**Which of the crystals that contain iron comes closest to a target net spin moment per atom?**

Which of 13 crystals that contain iron has a net spin moment per atom of 0.928 μB, within 0.070 μB? The net spin moment per atom is calculated with r2SCAN+rVV10 in the unnamed plane-wave code, one candidate at a time. A relaxation with PBEsol preceded these calculations and provided the crystal structures.

The table below lists the density of states near the Fermi level for each candidate, taken from earlier calculations.

\begin{tabular}{lrr}
\hline
candidate & structure & DOS within 0.2 eV of the Fermi level (states/eV per atom) \\
\hline
GaFe3 & Cu3Au type & 0.3 \\
FeNi & P4/mmm & 0.6 \\
BiFeO3 & R3m & 0.4 \\
CaFeSO & P6\_3mc & 0.4 \\
BiFeO3 & R3c & 0.3 \\
MnFe4Co5 & P2/m & 0.9 \\
GdFe5 & P6/mmm & 0.8 \\
MnFe4Ni5 & P2/m & 0.6 \\
BiFeO3 & cubic perovskite & 0.4 \\
FeMoSi2 & P2\_1 & 0.5 \\
KLaTaFeO6 & P4mm & 0.1 \\
MnFe4Pt5 & P2/m & 0.6 \\
BaHfFe2O6 & P4/mmm & 0.5 \\
\hline
\end{tabular}

We can be guided by a trend seen before in crystals that contain iron: those with a higher density of states near the Fermi level mostly have a larger net spin moment per atom.

Starting with FeNi, we find a net spin moment per atom of 1.719 μB. Since the value is too high, we look for a lower density of states near the Fermi level. BiFeO3 (R3m), at 0.4 states/eV per atom, gives 0.870 μB. That matches the target of 0.928 μB, and the search is complete.